This search targets a volume per atom of 10.40 Å³, within 0.01 Å³, for Si3N4 (P6_3/m), varying the strain along [1-100] under uniaxial stress. All runs use r2SCAN in the unnamed code. Calculations are available only at the following settings: -3, -2, -1 and 0 %.

Starting at -1 %, the calculation returns 10.35 Å³.

It is known that stretching a crystal usually gives it more volume. As the value was too low, the search moved to 0 %, and the result was 10.40 Å³. This lies within the tolerance of the target value, and the search ends here.